**Selection of a crystal with a given formation energy from crystals that contain magnesium**

The question is which of 12 crystals that contain magnesium has a formation energy of −2.67 eV/atom, within 0.10 eV/atom. The formation energy is calculated for one candidate at a time with r2SCAN in VASP.

Values of volume per atom, known for each candidate from previous calculations, are summarised in the following table.

| candidate | volume per atom (Å³) |
|---|---|
| Mg3Te2Se (Imm2) | 31.0 |
| Mg3Zn2CdO6 (P3m1) | 12.5 |
| KMgF3 (cubic perovskite) | 12.5 |
| MgAl2 (Cmmm) | 17.8 |
| Mg3ZnO4 (Cmmm) | 9.4 |
| MgCu2 (I4/mmm) | 13.8 |
| LaMgAlO4 (Aem2) | 13.1 |
| MgTiN2 (P3m1) | 10.9 |
| Mg4Cl5F3 (P-43m) | 16.9 |
| MgSiO3 (C2/c) | 10.7 |
| Mg3ZnSi2Ge2O12 (P1) | 10.6 |
| Mg4GaInAg2S8 (Amm2) | 22.8 |

Among crystals that contain magnesium, a larger volume per atom has mostly been found together with a higher formation energy in earlier results. The choice of the next candidate was guided by this.

The first candidate is Mg3Zn2CdO6, for which −2.18 eV/atom is obtained. The value lies above the target, and a candidate with a smaller volume per atom is taken: Mg3ZnO4 (9.4 Å³), which gives −2.67 eV/atom. With this, the sought crystal is found, and no further candidates were calculated.